We wish to know the strain along [111] under uniaxial stress at which the volume per atom of SiO2 (Fd-3m) comes to 17.29 Å³, give or take 0.02 Å³. Calculations with r2SCAN, carried out in GPAW 26.7.0, will settle the question. Runs are available at 0, +1.5, +3 and +4.5 % only, so the answer must be sought among these settings.

Starting at 0 %, the result is 17.16 Å³.

It is known that stretching a crystal usually gives it more volume. With the present result too low, that points us towards +1.5 %, and the calculation there gives 17.28 Å³.

That result is close enough to the target of 17.29 Å³, and the search ends after two runs.